## Locating the share of S replaced by Se that yields a desired lattice parameter a for GeS (R3m)

At which share of S replaced by Se does the lattice parameter a of GeS (R3m) reach 3.9295 Å, within 0.0080 Å? We answer this with rVV10 calculations in the unnamed code. Calculations are available only at 0, 25, 50, 75 and 100 %.

A first calculation at 25 % returns 3.8845 Å. The value is too low. To learn which way to move, a second run at 0 % is made, giving 3.8420 Å. Drawing a straight line through the last two results points to about 51 %. The run at 50 %, closest to this, gives 3.9290 Å. This value falls inside the tolerance, which concludes the search.